Matching a target electron affinity within a set of single layers

Among 8 single layers, one with an electron affinity within 0.070 eV of 6.217 eV is sought. Calculations are performed with revTPSS in VASP 6.6.1 for a single candidate at a time. Structural relaxation was carried out beforehand with a different method, PBE+D3(BJ).

The candidates and their band gap, as known from earlier calculations, are given in the table below.

```
candidate,band gap (eV)
MoSe2,1.6
InSe,1.8
ZrSnS4,0.3
HfSe2,0.6
Bi2Sb2Te3S3,0.8
SnO,2.5
WSe2,1.7
PtO2,1.9
```

For single layers, earlier results indicate that the electron affinity is mostly smaller where the band gap is larger. This trend is used to choose the next candidate. For MoSe2, the first candidate, the electron affinity comes out as 3.815 eV. As the result falls short of the target, the next candidate should have a smaller band gap. ZrSnS4, at 0.3 eV, is chosen and yields 6.255 eV. The search among the crystals is therefore complete, with this crystal meeting the target of 6.217 eV.